Of 15 crystals that contain titanium, one was sought with a formation energy of -2.4463 eV/atom, within 0.1000 eV/atom. The formation energy was calculated candidate by candidate, using PW91 in GPAW 26.7.0.

Known from previous calculations, the mean nearest-neighbour distance of the candidates was as follows.

```
candidate    structure  mean nearest-neighbour distance (Å)
TiTaC2          P4/mmm                                 2.20
TiTl2As2S6         P-3                                 2.47
HfTiC2          P4/mmm                                 2.25
TiNbC2          P4/mmm                                 2.20
TiCu         CsCl type                                 2.67
TiZn2Ni        Heusler                                 2.60
HfTiSn2O6         Amm2                                 1.98
TiNbRu2        Heusler                                 2.71
Ti4AlSi4Ge3         C2                                 2.59
TiTaCo6          P-6m2                                 2.48
SrTiAl2O6          R32                                 1.92
TiSiO4           F-43m                                 1.67
HfTiPb2O6         Amm2                                 2.03
TiSiO4            Cmmm                                 1.84
TiZn              R-3m                                 2.80
```

Among crystals that contain titanium, a larger mean nearest-neighbour distance had mostly gone with a higher formation energy in earlier results. The search was steered by this.

Started with TiTl2As2S6, which gave -0.5605 eV/atom. Since the value was too high, the next candidate needed a smaller mean nearest-neighbour distance. TiSiO4 (Cmmm), at 1.84 Å, was run and gave -2.7727 eV/atom. A straight line through the last two results put the target at a mean nearest-neighbour distance of about 1.93 Å. Of those left, SrTiAl2O6 came nearest (1.92 Å) and gave -2.8258 eV/atom. The run on SrTiAl2O6 did not follow the rule of thumb and took the result away from the target. Other factors besides the mean nearest-neighbour distance were at work. The search went on. Result too low. Moved to a larger mean nearest-neighbour distance with HfTiSn2O6 (1.98 Å): -2.4012 eV/atom. That matched the target of -2.4463 eV/atom within the tolerance, and the search among crystals stopped here.